Si4GeSnN8 (Pm): which strain along [001] under uniaxial stress gives a transverse strain of -0.425 %, to within 0.080 %? Calculations with PBEsol in VASP 6.6.1 should answer this. The available settings are -3, -1.5, +1.5 and +3 %. No runs are possible between or beyond them.

Starting at -1.5 % gives 0.378 %.

The result is too high, and a crystal that is stretched in one direction usually shrinks across it. Moved to +1.5 % accordingly, which gives -0.384 %. This is close enough to -0.425 %, so the search ends here, after two runs.